**Searching among crystals of space group P6_3/mmc for a given Young's modulus**

Our task is to find, among 11 crystals of space group P6_3/mmc, a crystal whose Young's modulus equals 93.9 GPa within 10.0 GPa. Calculations with PET-MAD-S 1.6 in UPET are carried out for one candidate at a time. Earlier calculations provide the volume per atom for every candidate. These values are collected below.

```
candidate  volume per atom (Å³)
Cs2Se                     40.95
NbMo2N3                   10.28
BaAgBi                    33.36
NaAuAs                    23.63
CuAgSi                    14.49
LiBeSb                    19.71
LiBeAs                    15.76
ScAl3C3                   11.62
K2AgAs                    28.91
CaCuN                     13.38
AlCuO2                     9.92
```

For crystals of space group P6_3/mmc, earlier results indicate that the Young's modulus is mostly lower where the volume per atom is larger. The choice of candidate is guided accordingly.

The first calculation, for ScAl3C3, yields a Young's modulus of 310.6 GPa. Too high a value calls for a larger volume per atom. The next candidate is K2AgAs, at 28.91 Å³, and it yields 27.2 GPa. The last two results suggest, on a straight line, a volume per atom of about 24.84 Å³. We therefore calculate NaAuAs, whose volume per atom of 23.63 Å³ is the closest remaining, and obtain 36.3 GPa. Since the value is too low, the next candidate should have a smaller volume per atom. We choose LiBeSb (19.71 Å³), which gives 63.7 GPa. Joining the last two results by a straight line, we expect the target at a volume per atom of roughly 15.39 Å³. Among the candidates left, LiBeAs (15.76 Å³) is nearest, and its result is 89.0 GPa. The value is within the tolerance of the target, and this crystal is the one sought.